This search goes through 9 crystals that contain niobium until one reaches a Young's modulus of 504.2 GPa within 10.0 GPa. Calculations use PET-OMAD-S in UPET 0.3.1, one candidate at a time.

The table lists the volume per atom of each candidate, taken from earlier calculations.

| candidate | volume per atom (Å³) |
|---|---|
| TaNbIr6 (Fm-3m) | 14.6 |
| NbMo2 (I4/mmm) | 16.0 |
| Nb2WCN2 (P3m1) | 10.6 |
| Ta3NbCN3 (Cm) | 13.1 |
| NbC (WC type) | 11.3 |
| ZrNb3Al2C2 (P3m1) | 14.9 |
| TaNbC2 (Ama2) | 11.3 |
| Zr2Ti4NbN7 (R-3m) | 10.2 |
| TiNbSi2Ge2 (F222) | 14.9 |

The choice of candidate follows a trend seen in earlier results for crystals that contain niobium: a larger volume per atom mostly comes with a lower Young's modulus.

1. We start with NbMo2. Its Young's modulus comes out as 212.6 GPa.
2. Too low. The next candidate, Nb2WCN2, has a smaller volume per atom of 10.6 Å³ and gives 502.1 GPa.

With this result, the sought crystal is found and the search is complete.